### A worked search: elastic constant C13 across crystals that contain gallium

Our question: which of 11 crystals that contain gallium has an elastic constant C13 of 108.0 GPa, within 2.0 GPa? We calculate the elastic constant C13 for one candidate at a time, with PET-MAD-S 1.6 in UPET. From earlier calculations, we have the following values of volume per atom.

```
candidate,volume per atom (Å³)
AlGaBi2 (P-4m2),32.25
Ga2CuAsS2 (I-4m2),20.10
GaIn6As5N2 (R3m),23.60
Al3Ga3Sb5As (P3m1),28.09
Ga2InB3N6 (P3m1),9.22
GaIn6As5P2 (R3m),26.85
Al2GaInSb4 (R3m),30.67
Ga3InSb2N2 (R3m),20.48
GaInAg2O4 (P-3m1),13.33
GaHgO2 (P6_3/mmc),12.97
BaGaCuF6 (P312),15.88
```

Here a rule from crystals that contain gallium helps. As the volume per atom goes up, the elastic constant C13 mostly goes down in these crystals. We choose accordingly. First up: Ga3InSb2N2. We get an elastic constant C13 of 53.5 GPa. To bring the value up, the next candidate has a smaller volume per atom: Ga2InB3N6 (9.22 Å³). The result is 107.2 GPa. That is our crystal. In total we made two runs.